### Which pressure gives NiIr11 (P-6m2) the lattice parameter a I want

To find the pressure at which the lattice parameter a of NiIr11 (P-6m2) comes to 2.7259 Å, give or take 0.0008 Å, I did a series of PBE runs in the unnamed plane-wave code. I have 0, 2, 4 and 6 GPa to choose from when setting up runs, and nothing in between.

At 0 GPa the result is 2.7361 Å. The result so far is too high. Since pressure usually shortens the lattice parameters, I moved to 4 GPa, which gives 2.7255 Å.

The target of 2.7259 Å is met within the tolerance, and the search stops. Interpolated between runs, 2.7259 Å falls at roughly 3.85 GPa.